Screening crystals that contain molybdenum for a wanted mean nearest-neighbour distance

We have 14 crystals that contain molybdenum and want the one whose mean nearest-neighbour distance is 2.424 Å, within 0.020 Å. Each candidate gets its own MACE-MPA-0 calculation in MACE, one after another. We already know the mean atomic mass of all the candidates:

```
candidate      structure  mean atomic mass (u)
Zr2MoN3             Immm                  53.4
VMo3Si4Ge4          Imm2                  61.8
CrMoBiSb3             Pm                 120.4
IrMoSi      half-Heusler                 105.4
Ta2WMoSi8           Cmm2                  72.2
ZrHfMoN3            I4mm                  67.9
TiCo2MoSi2        Pmn2_1                  53.0
Li4Ru3MoP4          Amm2                  45.9
TiNbMo2N4             Cm                  48.6
TiMoSi      half-Heusler                  57.3
Hf2TiMoSi4          Pmm2                  76.6
MnMoS3            P2_1/m                  49.4
ReMoTe2S2           Imm2                 100.2
CoRu2Mo           P4/mmm                  89.3
```

What guides the choice is a trend in earlier results for crystals that contain molybdenum: where the mean atomic mass is higher, the mean nearest-neighbour distance is mostly larger too. We start with Ta2WMoSi8, and its mean nearest-neighbour distance comes out as 2.625 Å. The result is too high, so a crystal with a lower mean atomic mass comes next: Li4Ru3MoP4, with a mean atomic mass of 45.9 u. It gives 2.416 Å. This is the one we wanted, and the search ends after two runs.